Calculations with HSE06 in Quantum ESPRESSO 7.5 are used to identify, among 12 crystals of space group Pnma, a crystal with a minimum direct gap of 3.53 eV, within 0.20 eV. Candidates are taken one at a time. Structural relaxation preceded these calculations and was performed with r2SCAN.

The following table gives the known mean atomic mass of every candidate.

<table>
<tr><th>candidate</th><th>mean atomic mass (u)</th></tr>
<tr><td>CaF2</td><td>26.0</td></tr>
<tr><td>Li3PO4</td><td>14.5</td></tr>
<tr><td>BaH2</td><td>46.4</td></tr>
<tr><td>Ba2CdS3</td><td>80.5</td></tr>
<tr><td>Li3VO4</td><td>17.0</td></tr>
<tr><td>Ba2CdO3</td><td>72.5</td></tr>
<tr><td>CaCo2O4</td><td>31.7</td></tr>
<tr><td>TaCuS3</td><td>68.1</td></tr>
<tr><td>K2ZrO3</td><td>36.2</td></tr>
<tr><td>Li3NbO4</td><td>22.2</td></tr>
<tr><td>CaH2</td><td>14.0</td></tr>
<tr><td>SrH2</td><td>29.9</td></tr>
</table>

Previous results for crystals of space group Pnma show mean atomic mass and minimum direct gap varying in opposite directions in most cases, those with a higher mean atomic mass having a smaller minimum direct gap. This was used to direct the search.

CaF2 is calculated first and gives 9.86 eV. The value exceeds the target. The next candidate therefore has a higher mean atomic mass: Ba2CdS3, at 80.5 u, which gives 3.12 eV. By a straight line through the last two points, the target corresponds to a mean atomic mass of about 77.2 u. Ba2CdO3, with 72.5 u, is the closest of the remaining crystals and gives 3.46 eV. This crystal is therefore the one sought.